# Screening crystals that contain manganese for a target net spin moment per atom

The workflow calculates the net spin moment per atom of 12 crystals that contain manganese, one at a time. It stops when a result lies within 0.060 μB of 1.061 μB. The calculations use PBEsol in VASP. Earlier calculations give the density of states near the Fermi level for every candidate. They are listed below.

```
candidate   structure  DOS within 0.2 eV of the Fermi level (states/eV per atom)
HfMnCo           Imma                                                      1.127
MnNiP2          P-3m1                                                      0.496
MnFe4Co3           Pm                                                      0.946
MnFe2Co          Immm                                                      0.999
MnNi2Hg       Heusler                                                      0.682
MnCoF4           Cmmm                                                      0.488
ScMn2AlAs        I4mm                                                      0.654
NbMnN          I4_1md                                                      0.575
MnCrTe2          Pmma                                                      0.645
MnFe4Pt5         P2/m                                                      0.769
Mn3GaCo3Si       P4mm                                                      0.827
Ba2VMnO6         Pmm2                                                      0.211
```

For crystals that contain manganese, earlier results show a trend. Where the density of states near the Fermi level is higher, the net spin moment per atom is mostly larger. The choice of candidates follows this trend.

The first calculation is for MnFe4Pt5. The net spin moment per atom is 1.669 μB. The value is too high. NbMnN is calculated next, because its density of states near the Fermi level of 0.575 states/eV per atom is lower. The result is 0.000 μB. The linear estimate through the last two points is a density of states near the Fermi level of about 0.698 states/eV per atom. No remaining candidate matches it exactly. MnNi2Hg is nearest, at 0.682 states/eV per atom, and gives 1.109 μB. The sought crystal has been found. No further candidates are checked.